Which strain along [001] under uniaxial stress gives Ga4B3P7 (Cm) the right mean nearest-neighbour distance

At which strain along [001] under uniaxial stress does Ga4B3P7 (Cm) reach a mean nearest-neighbour distance of 2.112 Å, within 0.001 Å? We answer that by running PBE calculations in VASP. The runs are limited to -1.5, 0, +1.5 and +3 %, with nothing in between.

We start at -1.5 % and get 2.103 Å. The value so far is too low, and we know that stretching a crystal usually moves its atoms apart. That points us to 0 %, which gives 2.112 Å. This result meets the target within the tolerance, and with two runs made, we're finished.